Searching crystals of space group Pm for a wanted band gap

Which of 11 crystals of space group Pm has a band gap of 1.906 eV, within 0.100 eV? To answer this, we run HSE06 calculations in VASP 6.6.1, one candidate at a time. For the geometry, we rely on a prior relaxation with PBEsol. Before the search, we collect the known mean atomic mass of every candidate in a table.

| candidate | mean atomic mass (u) |
|---|---|
| SiGe5Sb8 | 98 |
| CdGeS2 | 62 |
| Ga2In2As3P | 78 |
| Al2GaInSeS5 | 48 |
| AlGaInSb3 | 96 |
| AlGaIn2As4 | 78 |
| AlGa2InSbAs3 | 78 |
| Si3GeSn2N8 | 36 |
| ZnHgSe2O8 | 46 |
| Ta2Te2Se | 139 |
| BaSrTi2O6 | 42 |

The choice follows a trend from earlier results. In crystals of space group Pm, the band gap is mostly smaller when the mean atomic mass is higher.

Our first calculation treats CdGeS2 and gives a band gap of 0.000 eV. Because the result is too low, we move to a lower mean atomic mass and choose Si3GeSn2N8 (36 u). Its result is 3.359 eV. To bring the result down, we look for a crystal with a higher mean atomic mass. Al2GaInSeS5, at 48 u, gives 1.886 eV. This matches 1.906 eV within the tolerance, so the search ends here after three runs.